The aim is to find, among 15 crystals that contain indium, one with a formation energy of -0.985 eV/atom within 0.070 eV/atom. Candidates are calculated one by one using MACE-MPA-0 in MACE.

Each candidate's mean nearest-neighbour distance has already been calculated. The values are summarised in the table below.

| candidate | structure | mean nearest-neighbour distance (Å) |
|---|---|---|
| AlGaIn2Se6 | P-6m2 | 2.597 |
| YScIn2N4 | Cm | 2.308 |
| ScGaInAs3 | I4mm | 2.670 |
| AlGa3In2AsP5 | Cm | 2.432 |
| TiAlIn2SbAs3 | Cm | 2.576 |
| In3Cu | Immm | 2.829 |
| In4Sb2AsP | Pm | 2.674 |
| Al5InAg6O12 | P-31m | 2.008 |
| In2O3 | R-3c | 2.156 |
| NaInO | P-42m | 2.204 |
| InAu2BiO4 | P-3m1 | 2.120 |
| AlInSbN | P3m1 | 2.174 |
| In3AsPN | P3m1 | 2.394 |
| Al3InN4 | Cm | 1.930 |
| Y2Sc4AlInN8 | Fmmm | 2.229 |

The search draws on a trend seen in earlier results for crystals that contain indium, where a larger mean nearest-neighbour distance mostly comes with a higher formation energy. First, AlInSbN is calculated, giving -0.070 eV/atom. As the value exceeds the target, a crystal with a smaller mean nearest-neighbour distance is chosen next. This is Al3InN4, at 1.930 Å, and the result is -1.022 eV/atom. The value is close enough to -0.985 eV/atom, so this is the crystal required.